The question for Bi2Te2S (single layer) is at which biaxial strain in its plane its band gap reaches 0.793 eV, within 0.020 eV. We answer it with PBE calculations in GPAW. The choice is restricted to the settings we can actually run, which are 0, +1, +2 and +4 %.

The first run, at +1 %, gives 0.863 eV. Since the result is too high and a single run gives no direction, we add a run at 0 %, which gives 0.923 eV.

From the last two runs, a linear estimate lands at about +2.2 %. The closest setting we can use is +2 %. Result: 0.784 eV. That is inside the tolerance, so the search stops here after three runs.